Among 9 crystals of four elements, one is to be found whose effective hole mass equals 2.05 mₑ within a tolerance of 0.07 mₑ. The candidates are calculated one after another, with r2SCAN in the unnamed plane-wave code. The following values of the band gap are available from earlier calculations.

| candidate | band gap (eV) |
|---|---|
| GaInC3N6 (R3c) | 2.507 |
| ZnSiPbSe4 (I-4) | 1.298 |
| AlGa2In2N5 (I-4m2) | 1.227 |
| Al2In2S5O (C2) | 1.222 |
| Cd2Ge2As3P (C2) | 0.376 |
| In4SiSnO10 (Amm2) | 1.895 |
| Mg2Cd2HgSe5 (C2) | 1.478 |
| Li4TiCO6 (C2) | 4.667 |
| Y2ScInN4 (Cm) | 1.364 |

Earlier results for crystals of four elements show a tendency for a larger band gap to go with a larger effective hole mass, and this tendency guides the search.

A first calculation is made for Mg2Cd2HgSe5, giving 0.41 mₑ.

Since the result falls short of the target, the next candidate should have a larger band gap. Li4TiCO6 is chosen (4.667 eV), and 2.03 mₑ is obtained.

The search is concluded here, as this crystal gives the required value.